The aim is to find, among 8 films that contain tungsten, a crystal whose maximum atomic spin moment equals 0.711 μB to within 0.100 μB. Candidates are evaluated successively by PBEsol calculations with the unnamed plane-wave code. For each candidate, the density of states near the Fermi level has been determined in earlier calculations. These values are collected below.

| candidate | crystal structure | film | DOS within 0.2 eV of the Fermi level (states/eV per atom) |
|---|---|---|---|
| MnW(010) | Cmm2 | 4.2 Å | 1.3 |
| Mn2Ni5W3(110) | – | 9 Å, Mn at the surface | 1.0 |
| MnGa2Ni4W(100) | – | 8 Å, W at the surface | 0.9 |
| MnCo2Ni2Pt2W(110) | – | 8 Å, W at the surface | 1.2 |
| CuWO4(001) | P2/c | 7.5 Å | 0.2 |
| CrW2MoN4(010) | Cm | 5.7 Å | 0.5 |
| VWMo3C5(010) | – | 14 Å, V at the surface | 0.4 |
| Zr3TiW2C6(11-20) | – | 9 Å, Ti at the surface | 0.4 |

Earlier results for films that contain tungsten show that those with a higher density of states near the Fermi level mostly also have a larger maximum atomic spin moment. This tendency guides the choice of candidates. The first candidate is Mn2Ni5W3(110), with a calculated maximum atomic spin moment of 3.477 μB. With the result too high, CuWO4(001) is selected for its lower density of states near the Fermi level (0.2 states/eV per atom). Its calculated value is 0.557 μB. The result being too low, the search proceeds to VWMo3C5(010), whose density of states near the Fermi level of 0.4 states/eV per atom is higher. It returns 0.493 μB. Contrary to the rule of thumb, VWMo3C5(010) moved the result away from the target. Evidently the density of states near the Fermi level does not account for everything, and the search goes on. With the result too low, CrW2MoN4(010) is selected for its higher density of states near the Fermi level (0.5 states/eV per atom). Its calculated value is 0.705 μB. With this result, the desired crystal has been found after four runs in total.